The task was to find which of 12 crystals that contain phosphorus has an effective electron mass of 1.114 mₑ, within 0.080 mₑ. The effective electron mass was calculated for one candidate at a time with PBE in CP2K. Previously calculated band gaps of the candidates are listed below.

| candidate | band gap (eV) |
|---|---|
| Cr2BiPO6 (R3) | 0.51 |
| Al2Ga3As3P2 (Imm2) | 1.17 |
| TaSbP4O10 (Pc) | 1.62 |
| AlIn3As2P2 (Amm2) | 0.37 |
| Ga4As3P (P3m1) | 0.31 |
| Al4GaP5 (R3m) | 1.64 |
| AlIn2AsP2 (I-4m2) | 0.65 |
| Na3PH6O7 (R3) | 4.56 |
| Al2InSbP2 (I-4m2) | 0.84 |
| Al2InSbP2 (P3m1) | 0.38 |
| Al7InP4N4 (Cm) | 0.37 |
| Sc2P3H3O9 (P6_3/m) | 4.53 |

The candidates were ordered using a trend found in earlier results for crystals that contain phosphorus: those with a larger band gap mostly had a larger effective electron mass.

1. A first calculation for Al2InSbP2 (I-4m2) returned 0.135 mₑ.
2. Too low. The next candidate, Al4GaP5, had a larger band gap (1.64 eV) and gave 0.345 mₑ.
3. Since the value fell short of the target, Sc2P3H3O9 was chosen for its larger band gap of 4.53 eV. The result was 1.923 mₑ.

The search ended without a match. Based on the results so far and the rule that guided the search, the wanted crystal was expected to have a band gap between 1.64 eV and 4.53 eV, but none of the untried candidates fell in that range. The closest result was that of Al4GaP5, at 0.345 mₑ.